At which pressure does CdHgTeS (R3m) reach a maximum zone-centre phonon frequency without LO shift of 264 cm⁻¹, within 1 cm⁻¹? We settle this with PBEsol calculations done in the unnamed plane-wave code. Only the settings 0, 0.5, 1 and 1.5 GPa are available for runs.

Our first calculation was done at 1.5 GPa. It gives 267 cm⁻¹. The first run already used the setting at the end of the range, and its value came out too high. Only settings on one side remain, so the next run used 0.5 GPa, which gave 260 cm⁻¹. A linear estimate from the two most recent runs gives about 1.07 GPa. The nearest available setting is 1 GPa, which yields 264 cm⁻¹. That result falls inside the tolerance, and the search ends after three runs.